The pressure is varied until the lattice parameter a of TiMoCN (R3m) comes to 2.975 Å, within 0.001 Å. The runs use LDA in VASP. The search is limited to the settings 0, 3, 6 and 9 GPa, since runs are possible there and nowhere else.

The first run, at 0 GPa, gives 2.999 Å. The current result is too high, and pressure usually shortens the lattice parameters. The search therefore continues with 6 GPa, which gives 2.982 Å. By a linear estimate from the last two runs, the target lies at about 8.5 GPa. The next run uses the nearest setting, 9 GPa, and gives 2.974 Å. This is within the tolerance, and the search ends after three runs.